**Searching for a wanted band gap across crystals of space group I-4**

Here we search among 14 crystals of space group I-4 for a band gap of 5.2 eV. A result within 0.2 eV counts as a match. We calculate the candidates one after another with PBE in SIESTA 5.4.2. The crystal structures used here were relaxed beforehand with a different method, r2SCAN. To guide the search, we can use the mean atomic mass, which is known for all candidates. Here it is:

| candidate | mean atomic mass (u) |
|---|---|
| ScBiO4 | 53 |
| In2HgSe4 | 107 |
| HfSi5N8 | 31 |
| ScAsO4 | 31 |
| HfTiV4H8 | 31 |
| NaLaW2O8 | 55 |
| HfSn5N8 | 63 |
| Pd3As | 99 |
| NaScW2O8 | 47 |
| GaInHgSe4 | 100 |
| Ga2HgSe4 | 94 |
| ScSbO4 | 38 |
| NaInW2O8 | 53 |
| SiGeO4 | 27 |

Earlier calculations on crystals of space group I-4 show a trend that guides our choice: crystals of this kind with a higher mean atomic mass mostly have a smaller band gap. To begin, we calculate Ga2HgSe4 and obtain a band gap of 1.2 eV. Too low. So the next pick has a lower mean atomic mass. HfSi5N8, with 31 u, gives 3.4 eV. Too low, so next comes SiGeO4 with a lower mean atomic mass of 27 u, giving 5.3 eV. This lies close enough to 5.2 eV, so the search ends with this crystal after three runs.